**Finding the pressure that gives GeSb2Se4 (I-4m2) the wanted mean nearest-neighbour distance**

At which pressure does the mean nearest-neighbour distance of GeSb2Se4 (I-4m2) come to 2.8270 Å, within 0.0010 Å? Calculations with PBE in GPAW 26.7.0 answer this. The available settings are limited to 0, 0.5, 1 and 1.5 GPa, and no runs are possible between or beyond them.

The search begins at 0 GPa. The result is 2.8350 Å. The value so far is too high. Since pressure usually brings the atoms closer together, the next run moves to 0.5 GPa, which gives 2.8275 Å. The value falls within the tolerance of the target, which completes the search in two runs.